Control of density in MgZnO2 (P3m1) by biaxial strain in the (0001) plane

For MgZnO2 (P3m1), we seek the biaxial strain in the (0001) plane that yields a density of 4.07 g/cm³ to within 0.01 g/cm³, by means of PBE calculations in GPAW. Runs are available exclusively at 0, +1.2, +2.4 and +3.6 %, and no intermediate settings were examined.

At +3.6 %, the first run returns 4.02 g/cm³. The result to date is too low. It is established that stretching a crystal usually lowers its density, so the search continues with +2.4 %, for which a value of 4.04 g/cm³ is obtained. Although the last step approached the target, it fell short, so a run further on, at +1.2 %, is made. This yields 4.07 g/cm³. The result agrees with 4.07 g/cm³ to within the tolerance, so the search ends here, after three runs in total.